### Finding the pressure that gives FeNiSn2 (P6/mmm) a chosen mean nearest-neighbour distance

At which pressure does the mean nearest-neighbour distance of FeNiSn2 (P6/mmm) reach 2.6159 Å, within 0.0040 Å? We answer this with PET-OMat-S calculations in UPET. Our calculations admit no settings other than 0, 3, 6 and 12 GPa.

At 3 GPa, the starting point, the calculation yields 2.6276 Å. So far the value is too high. Given that pressure usually brings the atoms closer together, the search turns to 6 GPa, where the calculation yields 2.6069 Å. Both 3 GPa and 6 GPa, two adjacent settings, miss the tolerance, although their results enclose the target 2.6159 Å. The best available choice is 6 GPa, with 2.6069 Å. Linear interpolation between the two results gives about 4.7 GPa as the point where the target lies.